To find which of 15 crystals of space group Pm comes within 0.10 eV of a band gap of 1.11 eV, I ran GLLB-SC in GPAW for one candidate at a time. The structures used here were relaxed beforehand with PBE. The candidates and their known mean atomic masses are as follows.

\begin{tabular}{lr}
\hline
candidate & mean atomic mass (u) \\
\hline
Al3GaAs2P2 & 45.3 \\
Ga8As3P5 & 58.6 \\
Zn2Hg2SeS3 & 88.4 \\
MgZn7O8 & 38.1 \\
Hf3Si3N8 & 52.3 \\
TaSbO5 & 54.7 \\
Zr3Si3N8 & 33.6 \\
Pb4TeSe2S & 143.3 \\
Cd4Te2SeS & 102.0 \\
ScAl3N4 & 22.7 \\
Ge3PbTe2SeS & 98.9 \\
AlIn3As2P2 & 72.9 \\
Zn2Cd2SeS3 & 66.3 \\
Si3Ge & 39.2 \\
Hf2Si3GeN8 & 44.7 \\
\hline
\end{tabular}

Among crystals of space group Pm, a higher mean atomic mass has mostly gone with a smaller band gap in earlier results. That guided the choice here. The search begins with Zr3Si3N8, whose band gap is 3.77 eV. Since the value is too high, the next choice is Zn2Hg2SeS3, whose mean atomic mass is higher at 88.4 u. The result is 0.65 eV. A linear estimate through the last two results puts the mean atomic mass at about 80.3 u. The nearest remaining crystal, AlIn3As2P2 at 72.9 u, gives 1.16 eV. This is the crystal I was looking for, so the search ends here.